Using LDA in VASP, I searched for the strain along [111] under uniaxial stress at which BaZrO3 (cubic perovskite) has a volume per atom of 14.506 Å³, with a tolerance of 0.007 Å³. The calculations were limited to the settings -0.8, 0, +0.8 and +1.6 %. Any answer therefore refers to one of these values rather than to a point in between.

I started at 0 %, which gives 14.408 Å³. It is known that stretching a crystal usually gives it more volume. As the result up to this point was too low, this pointed towards +1.6 %, which gave 14.508 Å³. The result is within the tolerance of the target, so the search finished after two runs. Interpolation between the runs places exactly 14.506 Å³ at about +1.568 %.